**Biaxial strain in the (010) plane and the density of PtMo (Pmma)**

Target: a density of 16.46 g/cm³ for PtMo (Pmma), within 0.02 g/cm³. Variable: biaxial strain in the (010) plane. Method: r2SCAN+SOC in the unnamed plane-wave code. Only the following settings are available: -2.4, -1.6, -0.8 and 0 %.

Start at −0.8 %. Result: 16.17 g/cm³. Because stretching a crystal usually lowers its density and the current value is too low, the next setting to try is −2.4 %. This yields 16.47 g/cm³. The result is close enough to the target 16.46 g/cm³. No further run is needed. The runs, interpolated, place exactly 16.46 g/cm³ near −2.347 %.